I look for a transverse speed of sound of 2.186 km/s, within 0.070 km/s, among 10 crystals of space group Pm. Each candidate is calculated separately with PET-OMAD-S in UPET. From previous calculations, the candidates have the following volumes per atom:

```
candidate     volume per atom (Å³)
Ag3Ir3W4Mo2                  15.14
TaNbAs2                      19.60
Sc4Ga3PN8                    12.33
Ti4Ta2NbMoC8                 10.33
PtIrSiGe                     15.07
AlIn5Sb4AsN                  28.66
In4As3P                      27.51
Li6MoSiO8                    10.50
MgZn2CdTe4                   30.83
Sc3Ga3In2N8                  13.36
```

For crystals of space group Pm, I know from earlier results that the transverse speed of sound is mostly lower when the volume per atom is larger. I pick candidates accordingly.

First candidate: Li6MoSiO8. Result: 3.536 km/s.

Too high. Moving to a larger volume per atom, the next choice is TaNbAs2 (19.60 Å³), which yields 2.167 km/s.

This crystal fits, which ends the search.